Searching iridium-doped crystals that contain cobalt for a wanted change in volume per atom

Goal: among 9 iridium-doped crystals that contain cobalt, one with a change in volume per atom of 1.35 %, within 0.01 %. I run PBEsol in the unnamed plane-wave code on the candidates one after the other. Listing the distance to the site's neighbours of each candidate, taken from calculations done before:

```
candidate  crystal structure                      defect  mean distance to neighbours (Å)
FeCo2Si              Heusler  Ir-doped, cell of 32 atoms                           2.4894
TaCo2            cubic Laves  Ir-doped, cell of 24 atoms                           2.4302
AlFeCo2              Heusler  Ir-doped, cell of 32 atoms                           2.5050
NbAlCo2              Heusler  Ir-doped, cell of 32 atoms                           2.6163
MnAlCo2              Heusler  Ir-doped, cell of 32 atoms                           2.5080
TaAlCo2              Heusler  Ir-doped, cell of 32 atoms                           2.6155
Co3Ru2Si5             P4/mmm  Ir-doped, cell of 40 atoms                           2.6385
TiCo3             Cu3Au type  Ir-doped, cell of 32 atoms                           2.5488
Co                       hcp  Ir-doped, cell of 36 atoms                           2.4947
```

From what I have seen before for iridium-doped crystals that contain cobalt, the change in volume per atom tends to fall as the distance to the site's neighbours rises. I pick candidates on that basis. Starting with Ir-doped TaCo2, I get a change in volume per atom of 1.85 %. The result is above the target, so I picked Ir-doped TaAlCo2, with a larger distance to the site's neighbours of 2.6155 Å. Result: 1.24 %. To bring the value up I chose Ir-doped TiCo3, whose distance to the site's neighbours of 2.5488 Å is smaller. Its result is 1.38 %. Stopping the search. By the guiding rule and what I have computed, the distance to the site's neighbours of the crystal I am after should sit between 2.5488 Å and 2.6155 Å. None of the remaining candidates lies there. Closest so far: Ir-doped TiCo3, at 1.38 %.